The aim is to find, among 10 films with (11-20) faces, one with a surface energy of 1.38 J/m², give or take 0.08 J/m². Candidates are calculated one by one with PET-OMat-S in UPET 0.3.1.

Each candidate's mean nearest-neighbour distance is available from earlier work, summarised here:

| candidate | crystal structure | film | mean nearest-neighbour distance (Å) |
|---|---|---|---|
| CoPtO2(11-20) | R-3m | 7.0 Å | 1.93 |
| ZnCo(11-20) | WC type | 6.4 Å | 2.41 |
| MoB2(11-20) | R-3m | 7.5 Å | 1.90 |
| Ga5As3P2(11-20) | R3m | 6.0 Å | 2.41 |
| AlGaAsN(11-20) | R3m | 5.3 Å | 2.04 |
| HfMoC(11-20) | P3m1 | 6.3 Å | 2.09 |
| MgHf(11-20) | WC type | 6.1 Å | 2.92 |
| InCuAgPd(11-20) | P3m1 | 6.1 Å | 2.61 |
| GaAlAs2(11-20) | P3m1 | 6.0 Å | 2.46 |
| CrN(11-20) | P6_3/mmc | 5.3 Å | 1.91 |

Among films with (11-20) faces, a larger mean nearest-neighbour distance has mostly gone with a lower surface energy in earlier results. That is used here to pick candidates.

Candidate one is GaAlAs2(11-20), and it gives 0.59 J/m². The result is below the target. Moving to a smaller mean nearest-neighbour distance, we try AlGaAsN(11-20) (2.04 Å), which gives 0.39 J/m². Against the rule of thumb, AlGaAsN(11-20) took the result further from the target. Clearly mean nearest-neighbour distance is not the whole story, and we continue. Since the value falls short, we turn to MoB2(11-20), with a smaller mean nearest-neighbour distance of 1.90 Å. The result is 3.05 J/m². Joining the last two results with a straight line suggests a mean nearest-neighbour distance near 1.99 Å. Among those left, CoPtO2(11-20) is nearest with 1.93 Å. It comes out at 1.35 J/m². That is a match, which ends the search after four runs.